## Which share of Cd replaced by Mg gives CdSe (zinc blende) the wanted band gap

Question: at which share of Cd replaced by Mg does the band gap of CdSe (zinc blende) reach 1.9 eV, within 0.1 eV? Answered by calculations with PBEsol in the unnamed plane-wave code. Runs can be set up at 0, 25, 50, 75 and 100 %. Intermediate settings are not possible.

Run 1, at 0 %, gives 0.5 eV.

The starting setting was the end of the available range, and its value was too low. The search can move in one direction only. Next: 50 %, giving 1.4 eV.

A linear estimate gives about 78 %. Run at 75 %, nearest possible: 1.9 eV.

The target was 1.9 eV, and this result is within tolerance. Done.